**Adjusting pressure to reach a target volume per atom in SnO2 (rutile)**

This search looks for the pressure that brings the volume per atom of SnO2 (rutile) to 11.13 Å³ within 0.08 Å³. All runs use PBEsol in the unnamed plane-wave code. At present, the calculations can be carried out at -2, -1, 0, 0.9, 2.1, 4.5, 9, 15, 22.5 and 30 GPa only.

The search begins at -2 GPa, which gives 12.31 Å³. The value so far is too high. Because pressure lowers the volume per atom, the next run uses 0.9 GPa, which gives 12.12 Å³. A straight line through the last two runs reaches the target at about 16.01 GPa. The nearest available setting is 15 GPa, which gives 11.38 Å³. Using a straight line through the two latest results gives about 19.76 GPa, and the run at 22.5 GPa, the nearest setting, gives 11.08 Å³. The search is complete after four runs, since the value meets the tolerance.

The table below lists every run described above, in the order in which it was made.

\begin{tabular}{lr}
\hline
pressure (GPa) & volume per atom (Å³) \\
\hline
-2 & 12.31 \\
0.9 & 12.12 \\
15 & 11.38 \\
22.5 & 11.08 \\
\hline
\end{tabular}